The question addressed here is which biaxial strain in the (0001) plane yields a strain normal to the plane of -1.751 % for Cd4TeSe2S (P3m1), within 0.200 %. It is answered by Stillinger-Weber calculations in LAMMPS 22 Jul 2025. The settings accessible to the calculations are restricted to -3, -1.5, +1.5 and +3 %.

The search is started at -3 %, which yields 1.896 %. The last value was found to be too high. This points to the side of +1.5 %, because a crystal that is stretched in a plane usually gets thinner across it, and a value of -0.914 % was obtained with that setting. The straight line through the two latest values crosses the target at roughly +2.8 %. Accordingly, +3 % is chosen as the nearest available setting, and -1.827 % is obtained. Since the deviation from -1.751 % is within the tolerance, this setting was accepted and the search was terminated after three runs.